### The volume per atom of crystals that contain oxygen and the choice of one crystal to match a target

The exercise asked which of 14 crystals that contain oxygen had a volume per atom of 12.2 Å³, within 0.3 Å³. The volume per atom was calculated with MACE-MPA-0 in MACE 0.3.16, one candidate at a time.

For every candidate, the mean atomic mass had been known beforehand. The table below gave it.

| candidate | structure | mean atomic mass (u) |
|---|---|---|
| LiCuBi2O6 | R32 | 58.44 |
| Sr2HfSnO6 | C2/m | 56.84 |
| ZrTiO4 | I4_1md | 33.85 |
| ScInBi2O6 | R-3 | 67.37 |
| Zr3GeO8 | Pmm2 | 39.52 |
| Sr2TaFeO6 | P4/mmm | 50.80 |
| Cu4O3 | I4_1/amd | 43.17 |
| Mg2BeO3 | Imm2 | 17.60 |
| BaSrHfPbO6 | Pmmm | 70.66 |
| LaYSc2O6 | P3m1 | 41.37 |
| SrZnO2 | Pnma | 46.25 |
| Y2SeO2 | I4/mmm | 57.76 |
| Ce4Se3O4 | Amm2 | 78.31 |
| ZrHf2SiO8 | P2 | 50.36 |

The choice was guided by earlier results for crystals that contain oxygen: among them, a higher mean atomic mass mostly came with a larger volume per atom.

A first run was made for SrZnO2, giving 14.3 Å³. The last value exceeded the target, so ZrTiO4, with its lower mean atomic mass of 33.85 u, was calculated next, giving 12.0 Å³. This crystal met the target within the tolerance, and the search ended after two runs.